### NbWMo2Ge8 (Pmmm): the strain along [100] under uniaxial stress needed for a target mean nearest-neighbour distance

This search finds the strain along [100] under uniaxial stress that gives NbWMo2Ge8 (Pmmm) a mean nearest-neighbour distance of 2.724 Å, within 0.001 Å. Each run is a MACE-MPA-0 calculation in MACE. No setting other than -1, 0, +1 and +2 % can be run.

A first calculation at 0 % returns 2.722 Å. The value so far is too low. Since stretching a crystal usually moves its atoms apart, the next run uses +1 %, which gives 2.725 Å. The value falls within the tolerance, and no further runs are needed. By interpolation, the setting for exactly 2.724 Å is about +0.67 %.